## Screening crystals that contain tin by mean nearest-neighbour distance

We search 14 crystals that contain tin for a mean nearest-neighbour distance of 2.18 Å, within 0.04 Å, using SevenNet-l3i5 calculations in SevenNet, one candidate after another.

Known in advance is the mean atomic mass of each candidate, as listed here:

| candidate | structure | mean atomic mass (u) |
|---|---|---|
| SiSn | wurtzite | 73.40 |
| Mg4SiSnO8 | F-43m | 26.57 |
| TiSnO4 | I4_1/a | 38.43 |
| HfSnS4 | Pc | 70.91 |
| WSnO5 | I4mm | 54.65 |
| SnC | zinc blende | 65.36 |
| CaSn2PbO6 | Fm-3m | 58.07 |
| Sn3Te2S | P-3m1 | 107.23 |
| ZrSi2SnO8 | Immm | 32.84 |
| Ge2SnS2O4 | P1 | 43.57 |
| VSn3Se2S6 | C2 | 63.11 |
| HfSi2SnO8 | Cmm2 | 40.11 |
| AuPt2Sn | Heusler | 176.46 |
| Ti2SnPbO6 | R-3 | 51.76 |

To pick the next candidate, we use a trend seen in earlier results for crystals that contain tin: a higher mean atomic mass mostly comes with a larger mean nearest-neighbour distance.

First, AuPt2Sn is calculated, giving 2.85 Å. Since the result is too high, we pick a crystal with a lower mean atomic mass, namely SiSn (73.40 u), and get 2.63 Å. That is too high, so the next candidate should have a lower mean atomic mass: ZrSi2SnO8, with 32.84 u. It gives 1.86 Å. From a linear estimate based on the last two results, the target lies near a mean atomic mass of 49.70 u. We take Ti2SnPbO6 (51.76 u) and get 2.00 Å. A straight line through the last two results puts the target at a mean atomic mass of about 76.09 u. Among the candidates left, HfSnS4 comes nearest (70.91 u), and it gives 2.58 Å. The last two results, joined by a straight line, point to a mean atomic mass of about 57.70 u. Of those left, CaSn2PbO6 with 58.07 u is nearest. It yields 2.22 Å. This crystal matches the target of 2.18 Å within the tolerance, so it is the one we were looking for.